Task: tune the share of Se replaced by Te until TiSeS (single layer) has a lattice parameter a of 3.4500 Å, within 0.0060 Å. All runs are LDA in VASP 6.6.1. The available settings are limited to 0, 25, 75 and 100 %, and the answer must be sought among these.

Starting point 25 %, result 3.3445 Å. Too low so far. To see which direction helps, a second run at 0 %: 3.3284 Å.

Wrong direction. We switched to 100 % on the other side and got 3.4502 Å. Close enough to 3.4500 Å, so we're done. For the record, interpolation between runs puts exactly 3.4500 Å at about 99.9 %.